Among 13 crystals of four elements, one with a Young's modulus of 122.16 GPa to within 9.00 GPa is sought. Each candidate in turn is calculated with PBEsol in the unnamed plane-wave code.

For each candidate the mean nearest-neighbour distance is already known from earlier work of this kind and appears in the table that follows.

| candidate | structure | mean nearest-neighbour distance (Å) |
|---|---|---|
| TaAlNiIr | P4mm | 2.556 |
| Cd2Sn2AsP3 | C2 | 2.539 |
| Nb4MoCN4 | P3m1 | 2.192 |
| Ac4Br3ClO4 | I4mm | 2.751 |
| HfZn3Al2Ga | C2/m | 2.752 |
| AlGaInP3 | Imm2 | 2.398 |
| Sr2ScNbO6 | P4/mmm | 2.125 |
| Sc2SiGeO7 | Cm | 1.752 |
| Th2SiGeTe2 | P4/mmm | 3.046 |
| SrCaTi2O6 | Fm-3m | 2.094 |
| TiAlMoC | P-3m1 | 2.261 |
| Hf4BiAsP2 | P-6m2 | 2.619 |
| BaNa2CdSb2 | Pmc2_1 | 3.123 |

For crystals of four elements, previous results indicate that the Young's modulus is mostly lower where the mean nearest-neighbour distance is larger. The search uses this to select candidates.

1. Sc2SiGeO7 is taken first, with a result of 155.15 GPa.
2. Too high a result calls for a larger mean nearest-neighbour distance. The choice falls on SrCaTi2O6, whose mean nearest-neighbour distance is 2.094 Å, and it gives 286.11 GPa.
3. Against the rule of thumb, SrCaTi2O6 moved the value away from the target. The mean nearest-neighbour distance alone does not decide the result, and the search continues. Since the value is too high, TaAlNiIr is chosen next for its larger mean nearest-neighbour distance of 2.556 Å. It yields 291.49 GPa.
4. The result for TaAlNiIr moved away from the target, against the rule of thumb, so the mean nearest-neighbour distance is not all that counts. The search goes on. Since the value is too high, Th2SiGeTe2 is chosen next for its larger mean nearest-neighbour distance of 3.046 Å. It yields 125.99 GPa.

Th2SiGeTe2 meets the target with 125.99 GPa, after four runs.